Sought is the biaxial strain in the (11-20) plane at which ZrHfPb2O6 (R3m) has a volume per atom of 15.11 Å³ (within 0.03 Å³). Calculations with SevenNet-l3i5+D3(BJ) in SevenNet 0.13.0 are used for this. No settings other than -1.2, 0, +1.2 and +2.4 % are accessible for the runs.

The search is started at 0 %, where 14.66 Å³ results.

It is known that stretching a crystal usually gives it more volume. With the current value too low, the search was therefore moved to +1.2 %, which gave 14.87 Å³.

Linear estimation from the last two runs points to about +2.6 %, so +2.4 % is used as the nearest setting. This yields 15.09 Å³.

With this, the target of 15.11 Å³ is met within the tolerance, and the search is ended.